Question: which of 15 crystals of space group P4/mmm has a density of 2.476 g/cm³, within 0.300 g/cm³? The density is calculated with PBE in the unnamed code, one candidate at a time. For every candidate, the mean atomic mass is already known. It is listed below.

| candidate | mean atomic mass (u) |
|---|---|
| GeAs5 | 74.5 |
| PtGe3 | 103.2 |
| AgAu | 152.4 |
| Cd3CuO | 83.4 |
| TiCo3 | 56.2 |
| NbGa2N2 | 52.1 |
| MgBe2S3 | 23.1 |
| Cd2TeI2 | 121.2 |
| TeF3 | 46.1 |
| TiRu4Ge | 87.5 |
| Cd3HgO4 | 75.2 |
| ZrPd3Ge2 | 92.6 |
| MgHf2O | 99.3 |
| La | 138.9 |
| Si3BTe2 | 58.4 |

For crystals of space group P4/mmm, mean atomic mass and density mostly rise together: a higher mean atomic mass, a higher density. This guides which candidate comes next.

First candidate: TiCo3, with 7.718 g/cm³. Too high, so the search moves to a lower mean atomic mass. TeF3 has 46.1 u and gives 3.345 g/cm³. Too high. Next is a crystal with a lower mean atomic mass, MgBe2S3 at 23.1 u. Result: 1.828 g/cm³. No match found. Going by the results so far and the search rule, the wanted crystal should have a mean atomic mass from 23.1 u to 46.1 u. No untried candidate has a mean atomic mass in this range. The closest result was 1.828 g/cm³, for MgBe2S3.